How the share of S replaced by Te was adjusted to set the density of HfSnS4 (P2/m)

For HfSnS4 (P2/m), we looked for the share of S replaced by Te at which the density was 6.33 g/cm³, give or take 0.10 g/cm³. We ran PBE+D3(BJ) in VASP at one setting after another. We restricted ourselves to 0, 25, 50, 75 and 100 %, because no calculations could be carried out at any other setting.

We began with a run at 100 %, which gave 7.31 g/cm³. We had started at one end of the range, and the result there was already too high. Because no setting lay further out on that side, the search could only continue in the other direction. The next run used 75 % and returned 6.75 g/cm³.

A straight line through the last two runs reached the target at about 56 %. The nearest setting available was 50 %, which gave 6.34 g/cm³. The value lay within the tolerance, and the search was complete after three runs.